# Finding the share of C replaced by Ge at which SiC (zinc blende) attains a chosen volume per atom

At what share of C replaced by Ge does SiC (zinc blende) reach a volume per atom of 12.6 Å³, within 0.6 Å³? I addressed this with a series of PET-OMat-S calculations in UPET 0.3.1. Calculations can be carried out only at the following settings: 0, 25, 50, 75 and 100 %.

I started the search at 100 %, which gave 22.0 Å³.

Starting from an extreme setting gave a value that was too high. With every remaining setting on one side, 50 % was tried next, and the result was 15.3 Å³.

From a linear estimate through the last two points, the target should lie at roughly 30 %. I chose 25 % as the nearest available setting, which gave 12.9 Å³.

With this value inside the tolerance, I stopped the search after three runs in total.

All runs described above are collected below in the order in which they were made.

```
share replaced (%),volume per atom (Å³)
100,22.0
50,15.3
25,12.9
```